### Picking out a crystal of wanted surface energy from films that contain selenium

The goal is a surface energy of 0.176 J/m², within 0.010 J/m², among 12 films that contain selenium. Each candidate is calculated in turn, using PBE in GPAW 26.7.0.

Known values of the mean nearest-neighbour distance, taken from earlier calculations, are given for all candidates in the table.

| candidate | crystal structure | film | mean nearest-neighbour distance (Å) |
|---|---|---|---|
| ZnHgTeSe(11-20) | R3m | 6.6 Å | 2.571 |
| PbSe(110) | rock salt | 4.4 Å | 2.851 |
| ZnSe2(110) | Pa-3 | 4.5 Å | 2.427 |
| GaCuSe2(110) | I-42d | 8.1 Å | 2.394 |
| ZnHgSeS(11-20) | R3m | 6.2 Å | 2.390 |
| MgCdSeS(11-20) | R3m | 8.4 Å | 2.473 |
| Sn2Sb2Se5(010) | Cm | 8.9 Å | 2.744 |
| Na3PSe4(100) | P-42_1c | 18.4 Å | 2.517 |
| TlSe(10-10) | P6_3/mmc | 17.9 Å | 2.937 |
| Li3PSe4(100) | I-42m | 11.9 Å | 2.332 |
| Cd2SeS(11-20) | R3m | 4.3 Å | 2.511 |
| PtTeSe(11-20) | P-3m1 | 3.9 Å | 2.489 |

Among films that contain selenium, a larger mean nearest-neighbour distance has mostly gone with a lower surface energy in earlier results, and the search uses this as a guide.

The first candidate is ZnSe2(110), with a surface energy of 0.197 J/m².

With the result too high, we turn to MgCdSeS(11-20), which has a larger mean nearest-neighbour distance (2.473 Å). Result: 0.387 J/m².

The result of MgCdSeS(11-20) moved away from the target, against the rule of thumb, so mean nearest-neighbour distance is not all that counts. The search continues. With the result too high, we turn to PbSe(110), which has a larger mean nearest-neighbour distance (2.851 Å). Result: 0.176 J/m².

Here the search ends, since this is the crystal that was looked for.